The task: find the biaxial strain in its plane at which BiSbS3 (single layer) has a minimum direct gap of 1.10 eV, to within 0.01 eV. Each run is an LDA calculation in FLEUR MaX-R8.1. The structures themselves were relaxed with PBE, not with the method used for the values. The choice is limited to 0, +1.5, +3 and +6 %, the only settings at which runs can be made.

The search begins at 0 %, which gives 1.19 eV. The first result, taken at an end of the range, was too high. That leaves settings on one side only, so we go on with +3 %, which yields 1.10 eV. This is within the tolerance, so the search stops here.